Here the question is which of 12 crystals that contain carbon reaches a density of 6.142 g/cm³, give or take 0.400 g/cm³. The density is computed for one candidate at a time, with PBE in GPAW.

Each candidate is listed with its mean atomic mass, which is known beforehand.

```
candidate	mean atomic mass (u)
Si4Ge2Sn3C5 (Cm)	48
GeSn3C2 (Pm)	75
TaNbCN (P4/mmm)	75
GeSnC2 (R3m)	54
LuNiC2 (Amm2)	64
Au6TeC (P-6m2)	165
ZnNi3C (Pm-3m)	51
W2C (Pbcn)	127
HfTaSnC (Pmm2)	123
CsY2AsC (P4mm)	80
Si5SnC6 (P31m)	28
HfTa2Si9C12 (P31m)	39
```

Among crystals that contain carbon, a higher mean atomic mass has mostly gone with a higher density in earlier results. This guides which candidate to try next. First, Si4Ge2Sn3C5 is calculated, with a result of 5.114 g/cm³. The result is too low. Going to a higher mean atomic mass leads us to GeSnC2 (mean atomic mass 54 u), with a result of 6.034 g/cm³. This crystal meets the target within the tolerance, and no further candidates need to be checked.